The maximum zone-centre phonon frequency without LO shift of crystals that contain lead: locating a chosen value

One at a time, 9 crystals that contain lead are calculated with PET-OMat-S in UPET until one shows a maximum zone-centre phonon frequency without LO shift of 482.98 cm⁻¹, within 10.00 cm⁻¹.

Listed below is the mean nearest-neighbour distance of each candidate, taken from earlier calculations.

| candidate | structure | mean nearest-neighbour distance (Å) |
|---|---|---|
| HgPb3S4 | P3m1 | 2.74 |
| HfPbH6 | R-3m | 2.01 |
| Mn6GePb | P4/mmm | 2.57 |
| AlAuPbAs2 | Pmmm | 2.72 |
| MgSn2Pb2Se5 | Imm2 | 2.93 |
| Si9Pb | I-4 | 2.40 |
| Pb7Te2S5 | C2/m | 3.01 |
| Si4Ge7Pb3 | Cm | 2.49 |
| HfPb | CsCl type | 3.15 |

The choice is guided by earlier results for crystals that contain lead: in these, a larger mean nearest-neighbour distance mostly comes with a lower maximum zone-centre phonon frequency without LO shift. The search starts with Mn6GePb, which gives 279.33 cm⁻¹. Next, because the value is too low, comes Si4Ge7Pb3, whose mean nearest-neighbour distance of 2.49 Å is smaller. Its result is 363.18 cm⁻¹. Taking a straight line through the last two results, a mean nearest-neighbour distance of about 2.38 Å should meet the target. This makes Si9Pb, at 2.40 Å, the next choice, and it gives 487.52 cm⁻¹. Since this is within the tolerance of the target value, this crystal is the one that was looked for, found after three runs.